**Matching a target shear modulus within crystals of three elements**

Candidates from 12 crystals of three elements are calculated one by one with SevenNet-l3i5 in SevenNet until one has a shear modulus of 95.40 GPa within 3.00 GPa.

Previously calculated volumes per atom of the candidates are given in the table below.

<table>
<tr><th>candidate</th><th>structure</th><th>volume per atom (Å³)</th></tr>
<tr><td>ZnAl2O4</td><td>spinel</td><td>9.76</td></tr>
<tr><td>Pd4SiGe3</td><td>Pm</td><td>16.31</td></tr>
<tr><td>FeNi3Si4</td><td>R3</td><td>11.28</td></tr>
<tr><td>CrAlFe2</td><td>Heusler</td><td>11.39</td></tr>
<tr><td>Cu3Pd3Si2</td><td>Pmmm</td><td>13.25</td></tr>
<tr><td>Mg3Ni8Pd</td><td>P-4m2</td><td>12.99</td></tr>
<tr><td>FeCoNi2</td><td>Pmmm</td><td>11.02</td></tr>
<tr><td>CoNiCu2</td><td>Cm</td><td>11.26</td></tr>
<tr><td>Al2InSb3</td><td>P3m1</td><td>32.25</td></tr>
<tr><td>AlCo4Ge</td><td>P-6m2</td><td>11.57</td></tr>
<tr><td>CuAu2Sn3</td><td>R-3c</td><td>22.43</td></tr>
<tr><td>MnFeCo6</td><td>Fm-3m</td><td>10.98</td></tr>
</table>

For crystals of three elements, earlier results indicate that the shear modulus is mostly lower where the volume per atom is larger. This guides the choice.

CoNiCu2 comes first and gives 69.31 GPa. This is too low, so a crystal with a smaller volume per atom follows: MnFeCo6 (10.98 Å³), which gives 72.75 GPa. Too low. The next candidate has a smaller volume per atom: ZnAl2O4, at 9.76 Å³, gives 95.72 GPa. This is the crystal sought, and the search ends.